Among 10 crystals of three elements, we want one whose maximum zone-centre phonon frequency without LO shift comes to 772 cm⁻¹, within 20 cm⁻¹. Calculations run one candidate at a time with PET-OMat-S in UPET. Below is the mean atomic mass for all candidates, known before the search starts.

| candidate | structure | mean atomic mass (u) |
|---|---|---|
| AlB4P5 | Cm | 22.51 |
| Al4CoCu3 | P3m1 | 44.69 |
| MgSiO3 | Cmcm | 20.08 |
| LiVSe2 | R-3m | 53.96 |
| Al3Bi2As | P3m1 | 95.64 |
| ReMoO6 | P4mm | 47.27 |
| Nb2Ru9Mo | P4/mmm | 99.28 |
| LaNbC2 | R-3m | 63.96 |
| VPt2Si3 | Pmc2_1 | 87.56 |
| FeReS4 | P2/m | 61.72 |

For crystals of three elements, earlier calculations suggest that the mean atomic mass and the maximum zone-centre phonon frequency without LO shift tend to move in opposite directions: a higher mean atomic mass mostly means a lower maximum zone-centre phonon frequency without LO shift. That guides which candidate to try.

1. First up is VPt2Si3, with a maximum zone-centre phonon frequency without LO shift of 401 cm⁻¹.
2. Too low a value calls for a lower mean atomic mass. The candidate Al4CoCu3, with 44.69 u, is calculated next and gives 323 cm⁻¹.
3. This time the rule of thumb did not hold: Al4CoCu3 took us further from the target. So the mean atomic mass is not all that matters here. The search goes on. As the value is below the target, MgSiO3 is chosen next for its lower mean atomic mass of 20.08 u, and it gives 786 cm⁻¹.

This is the crystal we were looking for, so the search stops here.